## Matching a wanted volume per atom within crystals that contain germanium

Which of 17 crystals that contain germanium has a volume per atom of 24.08 Å³, within 0.80 Å³? The volume per atom is calculated with PBE in Quantum ESPRESSO 7.5, one candidate at a time. We already know the mean atomic mass of every candidate. The values are listed here.

| candidate | structure | mean atomic mass (u) |
|---|---|---|
| Hf2Si4GeSnO16 | P-4m2 | 38.19 |
| Hf3SiGe2O12 | P2 | 50.04 |
| Li8SiGeO8 | Amm2 | 15.79 |
| Si2Ge5Sn | R3m | 67.25 |
| Ni3RuSi3Ge | Pm | 54.25 |
| HfGeO4 | I4_1/a | 52.52 |
| Ge3N4 | I-43d | 39.13 |
| Ca3GeP | Pm-3m | 44.77 |
| Zr2TiGeO8 | Pmmm | 35.91 |
| In2GeSnO7 | Cm | 48.45 |
| Cu7SiGe | P3m1 | 60.62 |
| ZnGeAsP | R3m | 60.98 |
| Ti3GeO8 | Cmmm | 28.69 |
| MnGe2 | I4/mcm | 66.73 |
| Ge2SnTe3 | I4/mmm | 107.80 |
| Sc2GeTe4 | I-4m2 | 96.13 |
| Ge4Se5S3 | C2 | 65.13 |

Earlier results for crystals that contain germanium show that those with a higher mean atomic mass mostly have a larger volume per atom. This guides the choice of candidate.

For Ge2SnTe3, the first candidate, the volume per atom is 29.16 Å³.

Since the result is too high, Si2Ge5Sn comes next. Its mean atomic mass of 67.25 u is lower. The calculation gives 24.39 Å³.

This is the crystal that was sought.